The question addressed here is the strain along [0001] under uniaxial stress needed for the volume per atom of ZnCdSeS (P3m1) to reach 23.606 Å³ within 0.030 Å³. It is answered by Stillinger-Weber calculations run in LAMMPS 22 Jul 2025. Calculations are available only at -3.6, -2.4, -1.2 and 0 %.

The search starts at −1.2 %, where the result is 23.658 Å³.

It is known that stretching a crystal usually gives it more volume. Given a result that is too high, the search continued with −2.4 %, which gave 23.513 Å³.

The search ends without a suitable setting. The target 23.606 Å³ lies between the results for the neighbouring settings −2.4 % and −1.2 %, but neither falls within the tolerance. The closest is −1.2 %, with 23.658 Å³, and a straight line between the two results reaches the target at about −1.6 %.